## Searching crystals of space group Cm for a target formation energy

The question is which of 9 crystals of space group Cm has a formation energy of -1.557 eV/atom, to within 0.100 eV/atom. We answer it with MACE-MPA-0 calculations in MACE 0.3.16, one candidate at a time.

The table below lists the volume per atom of each candidate from earlier calculations.

| candidate | volume per atom (Å³) |
|---|---|
| K3TaNb2O9 | 13.5 |
| GaB5Sb2As4 | 16.8 |
| Co3Ni3As4P2 | 13.4 |
| CoNiPbS4 | 19.7 |
| BaSrAlGa7 | 22.5 |
| LuY3O6 | 13.6 |
| Zn5CdO6 | 13.1 |
| MgZn6SnO8 | 13.1 |
| MoSiGe | 14.5 |

In earlier results for crystals of space group Cm, the formation energy is mostly higher where the volume per atom is larger. This guides which candidate we examine next.

Starting with MoSiGe, we find a formation energy of -0.306 eV/atom.

Being above the target, this points to a crystal with a smaller volume per atom, and Zn5CdO6, at 13.1 Å³, yields -1.485 eV/atom.

This crystal therefore matches the target of -1.557 eV/atom, and the search stops after two runs.